Search for the strain along [010] under uniaxial stress that brings the volume per atom of CoNiGe2 (Pmc2_1) to 12.595 Å³, within 0.004 Å³, using LDA calculations in the unnamed code. Possible settings for the runs: -1, -0.5, 0, +0.5 and +1 % only.

First run at +0.5 %: 12.571 Å³. +1 % next, because the value is too low and stretching a crystal usually gives it more volume. Result: 12.596 Å³. This is close enough to 12.595 Å³, so the search ends here, after two runs.